### Sc3Ga2InN6 (P3m1): minimum direct gap against biaxial strain in the (0001) plane

Question: at which biaxial strain in the (0001) plane does the minimum direct gap of Sc3Ga2InN6 (P3m1) reach 1.54 eV, within 0.02 eV? Calculations with PBEsol in the unnamed plane-wave code answer it. The only available settings are -3.6, -2.4, -1.2 and 0 %.

The first run, at 0 %, gives 1.59 eV. Because the first run already sits at the end of the available range and its result is too high, the search continues on the one remaining side with -2.4 %, which yields 1.35 eV. The results at -2.4 % and 0 % bracket the target. The next run, at -1.2 %, gives 1.48 eV. The search ends without a match. Of -1.2 % and 0 %, whose results enclose the target 1.54 eV, 0 % is closer with 1.59 eV, but still outside tolerance. A linear estimate places the target at about -0.5 %.

The runs described above are listed below in the order they were made.

| strain (%) | minimum direct gap (eV) |
|---|---|
| 0 | 1.59 |
| -2.4 | 1.35 |
| -1.2 | 1.48 |